Adjusting biaxial strain in the (001) plane to set the minimum direct gap of LiBO2 (P2_1/c)

Calculations with PBEsol in Quantum ESPRESSO 7.5 were used to find the biaxial strain in the (001) plane that brings the minimum direct gap of LiBO2 (P2_1/c) to 5.539 eV within 0.009 eV. Calculations are available only at -1.5, -1, -0.5 and 0 %.

The search starts at −1.5 %, with a result of 5.373 eV.

An end setting was used first and its value is too low. Only one side is left to search, and −1 % comes next, with 5.427 eV.

A linear estimate based on the last two runs gives about +0.04 %. Of the available settings, 0 % is closest. It yields 5.544 eV.

This meets the target: 0 %, with 5.544 eV, after three runs.

Table of all runs, in order of execution:

```
strain (%)  minimum direct gap (eV)
−1.5                          5.373
−1                            5.427
0                             5.544
```